### The surface energy of films with (001) faces that contain indium and the search for a wanted value

We seek, among 15 films with (001) faces that contain indium, a crystal with a surface energy of 0.335 J/m² to within 0.040 J/m². Each candidate is calculated in turn with PET-OMat-S, using UPET. The mean nearest-neighbour distance of each candidate is already known from earlier calculations and is listed in the following table.

```
candidate         crystal structure    film  mean nearest-neighbour distance (Å)
Ca2InN(001)                    Cmcm   7.5 Å                                2.520
In2B(001)                      Pnnm   5.7 Å                                2.307
In2Ni3Sb2(001)                 C2/m   5.0 Å                                2.555
InN(001)                  rock salt   7.0 Å                                2.322
AlGaInN3(001)                  P2_1  14.6 Å                                1.931
In(001)                      I4/mmm  15.7 Å                                3.340
Na2InCuP2(001)                P-4m2   7.1 Å                                2.765
In2Ni3Bi2(001)                 C2/m  15.4 Å                                2.632
SrIn2Pt(001)                   Cmcm   8.0 Å                                2.857
Sc4InN5(001)                   I4/m   4.5 Å                                2.175
InP(001)                  rock salt  16.4 Å                                2.700
GaInO3(001)                    C2/m  17.7 Å                                1.919
InSb(001)                      Pa-3   4.0 Å                                2.841
In2AsP(001)                   P2_13   3.7 Å                                2.556
Ta4InTe4Se4(001)              F-43m  16.8 Å                                2.630
```

Earlier results for films with (001) faces that contain indium show that those with a larger mean nearest-neighbour distance mostly have a lower surface energy. This guides the choice among the candidates. For the first candidate, In2Ni3Sb2(001), the surface energy is found to be 0.493 J/m². The value is above the target, and the next candidate is therefore InP(001), whose mean nearest-neighbour distance of 2.700 Å is larger. Its result is 0.300 J/m². With this value inside the tolerance, the crystal in question has been found.